There are 12 crystals of three elements to choose from. We look for one with a minimum direct gap of 3.442 eV, within 0.200 eV. The minimum direct gap is calculated with WC in GPAW, one candidate at a time. The atomic positions and cells had already been relaxed with r2SCAN.

Each candidate comes with a known mean atomic mass. Here are the values.

```
candidate     structure  mean atomic mass (u)
TaInPt     half-Heusler                   164
Hf2N2O               Cc                    80
CaBe2As2          P-3m1                    42
BiSbO4             Cmmm                    66
In2H2C            I-4m2                    49
Na3NbO8           I-42m                    24
Na3GaF6           Fm-3m                    25
Rb2ZrCl6          Fm-3m                    53
NaReO4           I4_1/a                    46
NbGaO4             C2/m                    38
AlBN2              P3m1                    16
Ca3PbF8           Pm-3m                    40
```

Earlier data on crystals of three elements help here. In these, the minimum direct gap is mostly smaller where the mean atomic mass is higher. This tells us which candidate to try. The first candidate is Hf2N2O. Its minimum direct gap comes out as 2.330 eV. Too low. We move to a lower mean atomic mass and choose Rb2ZrCl6 (53 u). The result is 3.422 eV. The tolerance is met. We have found the crystal we were looking for.